Finding the biaxial strain in the (001) plane that gives ZnGeN2 (Pna2_1) the wanted band gap

At which biaxial strain in the (001) plane does the band gap of ZnGeN2 (Pna2_1) reach 2.17 eV, within 0.01 eV? I ran r2SCAN calculations in VASP to find out. All structures come from an earlier relaxation with PBE. The settings we could run are -2, -1, 0, +1 and +2 %. Nothing in between was computed.

First run at 0 %: 2.11 eV.
That's too low, and one run doesn't show which way to go, so the next is at +1 %. It gives 2.05 eV.
The last two runs, joined by a straight line, hit the target at roughly -1.0 %. -1 % is the nearest setting I can use, and it gives 2.15 eV.
Good direction, too small a step. At -2 % the result is 2.17 eV.
Good enough. The search ends here, after four runs in total.